Among 13 crystals that contain antimony, the aim is to find one with a density of 5.0 g/cm³, within 0.1 g/cm³. The density is calculated with PBEsol in GPAW, one candidate at a time.

The candidates and their known mean atomic masses are listed below.

| candidate | mean atomic mass (u) |
|---|---|
| Al2In2SbP3 (Pm) | 62 |
| PbSb2Te4 (I-4m2) | 137 |
| Al4Sb3P (Pmm2) | 63 |
| Al4Sb3P (I-42m) | 63 |
| CdPbSb4O12 (P-31m) | 55 |
| GaIn3Sb3As (Pmm2) | 107 |
| Cd2SbCl (R3m) | 96 |
| Sr3Zn6Sb3As2P (P31m) | 80 |
| InSb (Cmcm) | 118 |
| VCrSb2 (P-3m1) | 87 |
| Cu3SbS4 (Amm2) | 55 |
| AlIn3SbP3 (R3m) | 73 |
| K3Sb (Fm-3m) | 60 |

The choice among candidates rests on a trend seen earlier for crystals that contain antimony. There, a higher density mostly accompanies a higher mean atomic mass.

The calculation begins with K3Sb and yields 2.7 g/cm³.

The value falls short of the target, so the search moves to a higher mean atomic mass. The next candidate, GaIn3Sb3As, has 107 u. It yields 5.7 g/cm³.

A straight line through the last two results puts the target at a mean atomic mass of about 96 u. Of the remaining candidates, Cd2SbCl comes nearest, with 96 u. It gives 5.0 g/cm³.

It meets the target of 5.0 g/cm³ within the tolerance. The search ends after three runs.